A search over strain along [001] under uniaxial stress for a target transverse strain of AlAs (zinc blende)

This section searches for the strain along [001] under uniaxial stress that brings the transverse strain of AlAs (zinc blende) to 0.16 %, within 0.03 %. All runs use PBEsol in Quantum ESPRESSO. Only the settings -1, -0.5, +0.5 and +1 % are open to us for calculations.

The first run, at +1 %, gives -0.33 %. So far the result is too low. We know that a crystal that is stretched in one direction usually shrinks across it. This points to -0.5 %, which yields 0.17 %. This meets the target of 0.16 % within the tolerance, and the search finishes after two runs. Interpolation between the runs places the exact value of 0.16 % at about -0.470 %.